The aim is to find, among 9 vanadium vacancies, a crystal whose defect formation energy equals 1.554 eV to within 0.100 eV. Candidates are evaluated successively by SevenNet-l3i5 calculations with SevenNet.

The maximum shift of a host atom of each candidate, known from earlier calculations, is listed below.

```
candidate  crystal structure                                     defect  max. shift of a host atom (Å)
VS2                        –         V vacancy, sheet, cell of 35 atoms                          0.077
VW2N3                    R32                V vacancy, cell of 23 atoms                          0.097
VCoNiSi3                 R3m  V vacancy (4-fold site), cell of 35 atoms                          0.202
VC                 rock salt                V vacancy, cell of 31 atoms                          0.023
VFe2Sn               Heusler                V vacancy, cell of 31 atoms                          0.078
VSiC2                   P3m1  V vacancy (site 1 of 2), cell of 31 atoms                          0.142
Ta2VC3                 P-3m1                V vacancy, cell of 23 atoms                          0.066
RbVBr3              P6_3/mmc                V vacancy, cell of 29 atoms                          0.458
V3Al                   Pm-3n                V vacancy, cell of 31 atoms                          0.172
```

As earlier results for vanadium vacancies show, candidates whose maximum shift of a host atom is larger usually have a defect formation energy that is lower. The search is steered by this trend.

Calculation of the defect formation energy of the V vacancy in RbVBr3, the first candidate, gives -0.272 eV. The result being too low, the search proceeds to the V vacancy in VCoNiSi3, whose maximum shift of a host atom of 0.202 Å is smaller. It returns 1.332 eV. A linear estimate places the target at a maximum shift of a host atom of about 0.167 Å. Among the candidates still available, the V vacancy in V3Al (0.172 Å) lies nearest and returns 1.979 eV. Based on the results obtained so far and the rule guiding the search, the desired crystal would be expected to have a maximum shift of a host atom between 0.172 Å and 0.202 Å. None of the remaining candidates falls within this interval, so the search concludes without a match after three runs. The closest result was that of the V vacancy in VCoNiSi3, at 1.332 eV.